The goal is a band gap of 1.062 eV, within 0.070 eV, and the candidates are 8 crystals of space group Cccm. Calculations with PBEsol in Quantum ESPRESSO 7.5 are done for one candidate at a time.

From earlier calculations, the volume per atom is already known for each candidate. The values are as follows.

| candidate | volume per atom (Å³) |
|---|---|
| SrGa2Se4 | 26.05 |
| HfCoNiSi2 | 13.07 |
| CuS | 17.38 |
| SrAl2Se4 | 26.02 |
| SrIn2Se4 | 28.46 |
| YSc2InN4 | 12.33 |
| Al4CuAu | 15.80 |
| BeS2 | 20.59 |

Since earlier results for crystals of space group Cccm mostly pair a larger volume per atom with a larger band gap, the volume per atom of each candidate serves as a guide to its band gap.

1. A first calculation for SrGa2Se4 gives a band gap of 1.710 eV.
2. This is too high, so the next candidate has a smaller volume per atom: BeS2, whose volume per atom is 20.59 Å³. It gives 1.047 eV.

That value is close enough to 1.062 eV, so this crystal is the one sought, found after two runs.